The aim here is to find at which pressure the mean nearest-neighbour distance of GeSn (zinc blende) comes to 2.6372 Å, within 0.0020 Å. I answer this with GFN1-xTB calculations in tblite. Calculations can be carried out only at the following settings: 0, 1, 2 and 4 GPa.

The first run, at 2 GPa, gave 2.6132 Å. Given that pressure usually brings the atoms closer together, and that the value so far was too low, the appropriate next setting was 0 GPa. At this setting I found 2.6385 Å. The result agrees with the target within the tolerance, and the search was complete after two runs.